Which of the 10 crystals of space group C222 that contain silicon has a maximum zone-centre phonon frequency without LO shift of 499 cm⁻¹, within 5 cm⁻¹? We calculate the maximum zone-centre phonon frequency without LO shift of one candidate after another with PET-OMat-S in UPET.

From earlier calculations, the bulk modulus of each candidate is already known, and the values are listed below.

```
candidate      bulk modulus (GPa)
Hf2CoPt3Si4                   183
Nb2VSi6                       171
Hf2TiSi6                      132
Hf3TaSi8                      146
ZrTaV2Si8                     160
NbW2Si6                       201
Zr2Ni2IrRuSi4                 178
TaVSi4                        178
TiNb2Si6                      161
Hf2CoRu3Si4                   192
```

Earlier results for crystals of space group C222 that contain silicon show that those with a higher bulk modulus mostly have a higher maximum zone-centre phonon frequency without LO shift, and we use this to guide the choice of the next candidate.

1. For the first candidate, Hf2TiSi6, the calculation gives 359 cm⁻¹.
2. Since the result is below the target, we turn to a crystal with a higher bulk modulus, namely Hf2CoPt3Si4 (183 GPa). It gives 541 cm⁻¹.
3. A linear estimate based on the last two results gives a bulk modulus of about 171 GPa, and Nb2VSi6, with 171 GPa, is closest among the remaining candidates. Its result is 416 cm⁻¹.
4. The result is too low, so we pick Zr2Ni2IrRuSi4, which has a higher bulk modulus of 178 GPa. Its calculation gives 499 cm⁻¹.

This crystal satisfies the target of 499 cm⁻¹, which ends the search.